Finding the biaxial strain in the (010) plane at which LuYTa2O8 (P2) reaches a chosen effective hole mass

Here I looked for the biaxial strain in the (010) plane that gives LuYTa2O8 (P2) an effective hole mass of 2.078 mₑ, allowing a deviation of 0.010 mₑ. All runs used PBEsol in CP2K. For the crystal structures, a relaxation with another method, r2SCAN, was done first. One thing to be aware of is that the setting cannot be varied freely. Runs are possible at -2.4, -1.2, 0, +1.2 and +2.4 % and at no other values.

A first run at 0 % gives 1.943 mₑ.

The value is too low, but a single run cannot show which way the setting should change. A second run at -2.4 % gives 2.075 mₑ.

Since this is within the tolerance, the search is finished, with two runs in total.